The question addressed here is which pressure gives SiGe5N8 (Pm) a band gap of 2.46 eV, to within 0.04 eV. Runs are carried out with PBE in GPAW 26.7.0. Calculations can be run only at the following settings: 0, 5, 10 and 20 GPa.

A first calculation at 0 GPa returns 2.16 eV. Next is 10 GPa, which gives 2.69 eV. It was chosen because the first run, at an extreme of the range, gave a value below the target, so only one side of the range was left to search. The last two points, joined by a straight line, meet the target at around 5.7 GPa. Taking the nearest available setting, 5 GPa, the result is 2.44 eV. The result is within tolerance, which concludes the search.